### Selecting from crystals of space group Cmm2 that contain sulfur by lattice parameter a

Using the unnamed code with r2SCAN, we calculate the lattice parameter a of 11 crystals of space group Cmm2 that contain sulfur, one at a time, until one reaches 8.597 Å within 0.040 Å.

The mean atomic mass is already known for each candidate and is listed below.

| candidate | mean atomic mass (u) |
|---|---|
| FeCu3Se2S2 | 58.6 |
| TaAu3Te2S2 | 136.4 |
| ZnCd3Se2S2 | 78.1 |
| ZnCd3Te2S2 | 90.2 |
| Cu2Ag2SO | 65.1 |
| MgCd3Se2S2 | 72.9 |
| NbAu3Se2S2 | 113.2 |
| BeCd3Se2S2 | 71.0 |
| Cu3AsSe2S2 | 61.0 |
| TaCu3Se2S2 | 74.2 |
| NiCu3Se2S2 | 58.9 |

We are guided by a trend from earlier results for crystals of space group Cmm2 that contain sulfur: a higher mean atomic mass mostly comes with a larger lattice parameter a. Starting with FeCu3Se2S2, we obtain a lattice parameter a of 7.548 Å. Since the value falls short, we try ZnCd3Te2S2, whose mean atomic mass is higher at 90.2 u. It gives 8.592 Å. With this result the crystal meets the target of 8.597 Å, and we stop after two runs.